Finding the biaxial strain in the (001) plane that gives MnFe7B4 (Cmm2) the density I want

Which biaxial strain in the (001) plane brings the density of MnFe7B4 (Cmm2) to 7.38 g/cm³, within 0.02 g/cm³, can be answered with MACE-MPA-0 calculations in MACE, and that is what was done here. The choice is restricted to -1.2, 0, +1.2 and +2.4 %, since those are the only settings at which runs can be made.

A first calculation at -1.2 % comes out at 7.70 g/cm³. The value so far is too high, and since stretching a crystal usually lowers its density, the next setting to try is 0 %, which gives 7.56 g/cm³.

Drawing a straight line through the two most recent points puts the target near +1.5 %, so the next run is at +1.2 %, the closest setting available, and it yields 7.43 g/cm³. The change was in the right direction, though not enough of it, so the next run continues to +2.4 %. The result is 7.31 g/cm³. Both +1.2 % and +2.4 % were run, and the target of 7.38 g/cm³ sits between their results, but neither is close enough to count. Of the two, +1.2 % is closer at 7.43 g/cm³. Drawing a straight line between the two results gives an estimate of about +1.7 %.